Among 13 crystals that contain barium, we looked for a crystal whose mean nearest-neighbour distance came to 2.0565 Å, to within 0.0200 Å, running vdW-DF-C09 in SIESTA for one candidate at a time.

The mean atomic mass of every candidate was already known and was listed as follows.

| candidate | structure | mean atomic mass (u) |
|---|---|---|
| BaZrAl2O6 | P4/mmm | 37.85 |
| Ba2TaBiO6 | R-3 | 76.06 |
| BaAl2SnO6 | P4/mmm | 40.60 |
| Ba2Fe2S2OF2 | I4/mmm | 56.05 |
| Ba2Sc2CuO6 | I4/mmm | 47.65 |
| BaSrTi2O6 | Pm | 41.67 |
| BaHgO2 | R-3m | 92.48 |
| Ba2La2CuO6 | I4/mmm | 64.73 |
| Ba2ZrPbO6 | P4/mmm | 66.91 |
| Ba2HfTiO6 | P4/mmm | 59.70 |
| Ba2TaRuO6 | Fm-3m | 65.27 |
| Ba2NbPbO6 | P4/mmm | 67.08 |
| BaMnAsCl | Cm | 75.66 |

For crystals that contain barium, earlier results suggested that when the mean atomic mass was higher, the mean nearest-neighbour distance was mostly larger too. That steered the choice. We started with Ba2HfTiO6, which gave 2.1703 Å. The value was too high. Next came Ba2Sc2CuO6, a crystal with a lower mean atomic mass (47.65 u), and it gave 2.0546 Å. That result met the target, and we were done after two runs.